Dependence of the mean nearest-neighbour distance of Co4Si3Ge (R3) on pressure

This section locates, by r2SCAN calculations in VASP, the pressure for which the mean nearest-neighbour distance of Co4Si3Ge (R3) equals 2.296 Å within 0.001 Å. Calculations are available only at 0, 3, 6 and 12 GPa.

We begin at 0 GPa, which gives 2.310 Å.

It is known that pressure usually brings the atoms closer together. As the result was too high, the search moved to 3 GPa and obtained 2.303 Å.

A straight line through the two most recent points meets the target near 6.0 GPa. The run at 6 GPa, the nearest possible setting, yields 2.296 Å.

This result lies within the tolerance, which ends the search after three runs.

In order of execution, the runs are as follows.

| pressure (GPa) | mean nearest-neighbour distance (Å) |
|---|---|
| 0 | 2.310 |
| 3 | 2.303 |
| 6 | 2.296 |